The aim is to find the biaxial strain in the (010) plane at which Ge2SeS (Pmn2_1) has a band gap of 1.57 eV, to within 0.02 eV. The runs use PBE0@PBE in GPAW. Before the calculations, each structure was relaxed with rev-vdW-DF2. Calculations can be done at -1.5, -1, -0.5 and 0 % and at no other setting.

The first run, at 0 %, gives 2.00 eV. We started at the end of the range, and the result came out too high. That leaves settings on one side only. Next is -0.5 %, which gives 1.85 eV. Drawing a straight line through the last two results gives roughly -1.43 %. The nearest setting we can use is -1.5 %, and it gives 1.57 eV. That is within the tolerance, so the search stops here.